# Finding a target elastic constant C12 among crystals with the Heusler structure that contain germanium

We have 10 crystals with the Heusler structure that contain germanium. We want one whose elastic constant C12 is 149.69 GPa, give or take 8.00 GPa. The elastic constant C12 comes from SevenNet-l3i5 calculations in SevenNet 0.13.0, one crystal after another.

The table lists the mean nearest-neighbour distance for each candidate. These values come from earlier calculations.

```
candidate  mean nearest-neighbour distance (Å)
LiPd2Ge                                 2.6368
CdAg2Ge                                 2.9364
Zr2TiGe                                 2.9471
CuPd2Ge                                 2.6516
Ni2RuGe                                 2.5450
Co2PtGe                                 2.5532
Ru2SiGe                                 2.5861
Co2PdGe                                 2.5497
ZnAg2Ge                                 2.8466
Co2ReGe                                 2.5369
```

Earlier results for crystals with the Heusler structure that contain germanium give a useful rule. A larger mean nearest-neighbour distance mostly comes with a lower elastic constant C12. So the mean nearest-neighbour distance guides the choice. The first candidate is Zr2TiGe. Its elastic constant C12 comes out at 109.52 GPa. Too low. We move to a smaller mean nearest-neighbour distance and pick ZnAg2Ge, whose mean nearest-neighbour distance is 2.8466 Å. This gives 83.62 GPa. The result for ZnAg2Ge moved away from the target. This goes against the rule of thumb. So mean nearest-neighbour distance is not all that counts. The search goes on. Since the result is too low, we choose a crystal with a smaller mean nearest-neighbour distance. This is CuPd2Ge, at 2.6516 Å. Its result is 144.75 GPa. So this is the crystal we were looking for.